Calculations with r2SCAN+rVV10 in the unnamed code were made one candidate at a time to find which of 12 crystals of space group Immm had a density of 6.4 g/cm³, with a tolerance of 0.3 g/cm³. The mean atomic mass of each candidate was already known and is listed in the following table.

| candidate | mean atomic mass (u) |
|---|---|
| Ir3WO8 | 74 |
| Ta6VC7 | 87 |
| Sc4GaN5 | 32 |
| HfVSn2O8 | 50 |
| Sr2CuO3 | 48 |
| CrB4 | 19 |
| Ga8Cd3 | 81 |
| AlIn2Fe3Co6 | 65 |
| Ba2CuO3 | 64 |
| Sc4InN5 | 36 |
| GeSnO4 | 43 |
| Sc4AlN5 | 28 |

For crystals of space group Immm, earlier work had found that the density tended to be higher when the mean atomic mass was higher. This served as a guide in choosing candidates. For Sc4AlN5, the first candidate, the density was 4.3 g/cm³. The value lay below the target. The next candidate therefore had a higher mean atomic mass: GeSnO4, with 43 u, which gave 6.7 g/cm³. It was thus the crystal that had been looked for, with a result matching the target of 6.4 g/cm³.